At what pressure does BiSbTe3 (P3m1) reach a mean nearest-neighbour distance of 3.0595 Å, within 0.0010 Å? I addressed this with a series of MACE-MPA-0+D3(BJ) calculations in MACE 0.3.16. Calculations can be carried out only at the following settings: 0, 0.5, 1 and 2 GPa.

I started the search at 0.5 GPa, which gave 3.0626 Å. The value obtained so far was too high. Since pressure usually brings the atoms closer together, I chose 2 GPa as the next setting, which gave 3.0435 Å. Because the target lies between what I obtained at 0.5 GPa and at 2 GPa, the intermediate setting 1 GPa came next, giving 3.0561 Å. No available setting reached the target. The neighbouring settings 0.5 GPa and 1 GPa gave results on either side of 3.0595 Å, but neither fell within the tolerance. The closer of the two was 0.5 GPa, with 3.0626 Å, and a linear interpolation between them places the target at about 0.74 GPa.

All runs described above are collected below in the order in which they were made.

| pressure (GPa) | mean nearest-neighbour distance (Å) |
|---|---|
| 0.5 | 3.0626 |
| 2 | 3.0435 |
| 1 | 3.0561 |